Cd4Te2SeS (Pm): matching a target lattice parameter c through the pressure

We searched for the pressure at which Cd4Te2SeS (Pm) had a lattice parameter c of 8.9823 Å, allowing a deviation of 0.0070 Å. All runs used PBE in ABINIT. We restricted ourselves to 0, 0.5, 1, 1.5 and 2 GPa, because no calculations could be carried out at any other setting.

The first run, at 0.5 GPa, gave 8.9601 Å.

At this point the value was too low. We knew that pressure usually shortens the lattice parameters, so we chose 0 GPa as the next setting, on the side that this pointed to. It gave 8.9955 Å. No available setting gave a value within the tolerance. The target of 8.9823 Å was between the results for 0 GPa and 0.5 GPa, and since these two were neighbours, there was nothing left to test between them. We recorded 0 GPa as the closest, with 8.9955 Å, and noted that a straight line between the two results crossed the target at about 0.19 GPa.